# The ionisation energy of films with (001) faces: a screening for a target value

Among 13 films with (001) faces, the aim is to find one with an ionisation energy of 6.960 eV, within 0.100 eV. The ionisation energy is calculated with PBE in VASP 6.6.1, one candidate at a time.

The mean nearest-neighbour distance of every candidate is known from earlier calculations. The following table collects these values.

```
candidate,crystal structure,film,mean nearest-neighbour distance (Å)
ZnO(001),rock salt,8.7 Å,2.153
NbAlO4(001),C2/m,18.7 Å,1.874
Sc2AlN3(001),C2/m,17.7 Å,2.094
TiO2(001),P2_1/c,7.5 Å,1.838
TeO2(001),P2_12_12_1,17.6 Å,1.892
ZnSb(001),Pbca,12.3 Å,2.637
CdSe2(001),Pa-3,6.7 Å,2.519
Mg3Si3Se2O7(001),–,"7 Å, Se at the surface",1.889
GaBiO3(001),C2/m,13.8 Å,2.053
AlN(001),rock salt,8.1 Å,2.021
HfSiO4(001),I4_1/a,10.5 Å,1.742
ZrO2(001),P2_1/c,5.3 Å,1.997
WPbO4(001),I4_1/a,6.1 Å,1.926
```

Among films with (001) faces, a larger mean nearest-neighbour distance mostly goes with a smaller value of the ionisation energy, according to earlier results. The search uses this relation.

The first candidate is AlN(001). Its ionisation energy comes out as 4.849 eV.

The target lies above this value. The next crystal should have a smaller mean nearest-neighbour distance, and HfSiO4(001), at 1.742 Å, is chosen. Its result is 7.434 eV.

A straight line through the last two results puts the target at a mean nearest-neighbour distance of about 1.793 Å. Of the remaining candidates, TiO2(001) comes nearest, with 1.838 Å. It gives 7.640 eV.

The result for TiO2(001) moved away from the target, against the rule of thumb. The mean nearest-neighbour distance is therefore not all that counts. The search goes on. Since the result is too high, a candidate with a larger mean nearest-neighbour distance is chosen. ZrO2(001) has a mean nearest-neighbour distance of 1.997 Å and gives 7.037 eV.

This crystal meets the target of 6.960 eV within the tolerance. Four runs were needed in total.